**Determination of the pressure that gives CoSe (NiAs type) a specified lattice parameter a**

Calculations with PET-OMat-S in UPET 0.3.1 are used to find the pressure that brings the lattice parameter a of CoSe (NiAs type) to 3.5898 Å within 0.0040 Å. Only the following settings can be evaluated: 0, 1.5, 3 and 6 GPa.

At 0 GPa, the initial run gives 3.6212 Å. The value so far is too high. Since pressure usually shortens the lattice parameters, the next run uses 3 GPa, which gives 3.5814 Å.

The results at 0 GPa and 3 GPa lie on either side of the target. A run at 1.5 GPa, between them, gives 3.6005 Å. The target of 3.5898 Å lies between the results for the neighbouring settings 1.5 GPa and 3 GPa, but neither result is within the tolerance. The closest is 3 GPa, with 3.5814 Å. A straight line between the two results reaches the target at about 2.3 GPa.